At which share of As replaced by P does the band gap of InAs (zinc blende) reach 0.531 eV, within 0.040 eV? To answer this I ran calculations with r2SCAN in the unnamed plane-wave code. As it stands, we can compute results at 25, 50, 75 and 100 % and at no other settings.

At 25 %, the first calculation gave 0.304 eV. 50 % was tried next, because the first run, made at the end of the range of settings, gave a value that was too low and left candidates on one side only. It gave 0.524 eV. As this is within the tolerance, no further runs were needed. The search took two runs in total.